Selection by estimated Vickers hardness among crystals of space group Cm

Target for this search: an estimated Vickers hardness of 5.6 GPa, within 0.3 GPa, among 10 crystals of space group Cm. The candidates are calculated one by one with PET-OMat-S+D3(BJ) in UPET.

The mean nearest-neighbour distance of each candidate is known from earlier calculations and is listed below.

```
candidate,mean nearest-neighbour distance (Å)
Al2InSb2As,2.57
Ga3BSbAs3,2.31
AlGaInP3,2.39
In4BSb3As2,2.49
Al2In4SbAs5,2.56
AlGaInAs3,2.49
Al4B3P7,2.10
GaIn5As6,2.57
AlGaInN3,1.95
Al3SbAsP,2.44
```

Earlier results for crystals of space group Cm show that those with a larger mean nearest-neighbour distance mostly have a lower estimated Vickers hardness. This trend guides the choice of candidates here.

For In4BSb3As2, the first candidate, the calculation gave 3.8 GPa. As the value is too low, the search moved to a smaller mean nearest-neighbour distance, choosing AlGaInP3 (2.39 Å). The calculation gave 6.2 GPa. The straight line through the two latest results met the target at a mean nearest-neighbour distance of about 2.42 Å, and Al3SbAsP, at 2.44 Å, was the nearest candidate left. It gave 5.5 GPa. The result matches the target of 5.6 GPa, so this is the crystal that was looked for. The search took three runs.